## Selecting from crystals of space group Cm that contain sulfur on the basis of density of states near the Fermi level

Among 9 crystals of space group Cm that contain sulfur, we seek one with a density of states near the Fermi level of 0.48 states/eV per atom to within 0.02 states/eV per atom, calculating the density of states near the Fermi level with PBEsol in VASP for one candidate at a time.

The candidates are listed below together with their volume per atom, as obtained in earlier calculations.

| candidate | volume per atom (Å³) |
|---|---|
| Zn3Sn2Se4S | 21.391 |
| CoNiSiS4 | 15.466 |
| CoNiPbS4 | 18.682 |
| Ti2NiSe2S2 | 16.431 |
| CoNiSnS4 | 17.735 |
| IrTeS | 20.050 |
| Cu5TeS4 | 18.091 |
| CoNiGeS4 | 16.307 |
| BiSbTe2S | 29.919 |

In the case of crystals of space group Cm that contain sulfur, earlier work shows that a larger volume per atom is largely associated with a lower density of states near the Fermi level, and the search is steered accordingly. The search starts with IrTeS, yielding 0.25 states/eV per atom. The result is below the target, so CoNiGeS4, with a smaller volume per atom of 16.307 Å³, is calculated next and gives 0.48 states/eV per atom. Agreement with 0.48 states/eV per atom is achieved within the tolerance, identifying this crystal as the one sought.